Tuning the elastic constant C11 of Al2AsP (P-4m2) by biaxial strain in the (001) plane

Goal: find the biaxial strain in the (001) plane at which the elastic constant C11 of Al2AsP (P-4m2) reaches 131 GPa, within 1 GPa. Calculated with PBEsol in Quantum ESPRESSO. The available settings are 0, +1.5, +3 and +4.5 %. Nothing in between can be run.

First calculation at +4.5 % gives 125 GPa. The value from the first run was too low. That run was already at an end of the available settings. So the search moves to the one side left. Next is +1.5 %, with 138 GPa. By a straight line through the last two points, the target lies at about +3.1 %. The run at +3 %, the closest setting available, gives 132 GPa. That is within the tolerance. We stop here.